## Determination of the pressure at which LuYSi2O7 (C2) attains a prescribed density

The task is to find the pressure at which the density of LuYSi2O7 (C2) reaches 5.37 g/cm³, within 0.01 g/cm³. This is answered by calculations with PBEsol in SIESTA 5.4.2. Calculations can be carried out only at the following settings: 0, 1.5, 3, 4.5 and 6 GPa.

A first run is made at 0 GPa. It gives 5.14 g/cm³. The current value is too low. It is known that pressure raises the density, so the search continues with 1.5 GPa, which yields 5.20 g/cm³. Taking the last two runs and assuming a straight line, the target is expected near 5.7 GPa. The nearest possible setting is 6 GPa, and it gives 5.36 g/cm³. This is within the tolerance, and the search ends here.